Using LAMMPS at the EAM level, we calculate the surface energy of 14 films with (001) faces that contain gold one at a time until a value of 0.909 J/m², within 0.020 J/m², is found.

The candidates are listed below together with their mean nearest-neighbour distance, as obtained in earlier calculations.

```json
[
  {"candidate": "AuPt3(001)", "crystal structure": "C2/c", "film": "4.6 Å", "mean nearest-neighbour distance (Å)": 2.70},
  {"candidate": "CuAu2(001)", "crystal structure": "C2/c", "film": "9.1 Å", "mean nearest-neighbour distance (Å)": 2.64},
  {"candidate": "Au4Pd(001)", "crystal structure": "C2/m", "film": "18.0 Å", "mean nearest-neighbour distance (Å)": 2.79},
  {"candidate": "NiAu(001)", "crystal structure": "C2/m", "film": "17.1 Å", "mean nearest-neighbour distance (Å)": 2.59},
  {"candidate": "Ag3Au(001)", "crystal structure": "C2/m", "film": "14.7 Å", "mean nearest-neighbour distance (Å)": 2.82},
  {"candidate": "Ta8Au(001)", "crystal structure": "I4/mmm", "film": "5.1 Å", "mean nearest-neighbour distance (Å)": 2.76},
  {"candidate": "AgAu4(001)", "crystal structure": "Immm", "film": "14.7 Å", "mean nearest-neighbour distance (Å)": 2.79},
  {"candidate": "AgAu6(001)", "crystal structure": "C2/m", "film": "6.4 Å", "mean nearest-neighbour distance (Å)": 2.72},
  {"candidate": "Cu3Au2(001)", "crystal structure": "C2/m", "film": "5.6 Å", "mean nearest-neighbour distance (Å)": 2.53},
  {"candidate": "Au(001)", "crystal structure": "fcc", "film": "12.5 Å", "mean nearest-neighbour distance (Å)": 2.83},
  {"candidate": "Ag2Au3(001)", "crystal structure": "Immm", "film": "21.5 Å", "mean nearest-neighbour distance (Å)": 2.82},
  {"candidate": "Au8Pt(001)", "crystal structure": "I4/mmm", "film": "4.1 Å", "mean nearest-neighbour distance (Å)": 2.69},
  {"candidate": "Au2Pd(001)", "crystal structure": "I4/mmm", "film": "6.0 Å", "mean nearest-neighbour distance (Å)": 2.75},
  {"candidate": "TiAu4(001)", "crystal structure": "I4/m", "film": "7.9 Å", "mean nearest-neighbour distance (Å)": 2.82}
]
```

Earlier results for films with (001) faces that contain gold indicate that those with a larger mean nearest-neighbour distance mostly have a lower surface energy, and this trend guides the choice of candidates.

1. We begin with CuAu2(001), for which the surface energy is 1.281 J/m².
2. Since the result lies above the target, the next candidate should have a larger mean nearest-neighbour distance. The choice is Ta8Au(001) (2.76 Å), giving 2.108 J/m².
3. Contrary to expectation, Ta8Au(001) takes the result further from the target. The mean nearest-neighbour distance is thus not all that matters, and the search proceeds. With the value too high, a larger mean nearest-neighbour distance is sought, and Au(001) (2.83 Å) is selected. It returns 0.915 J/m².

The result agrees with 0.909 J/m² within the tolerance, so this crystal is the one sought.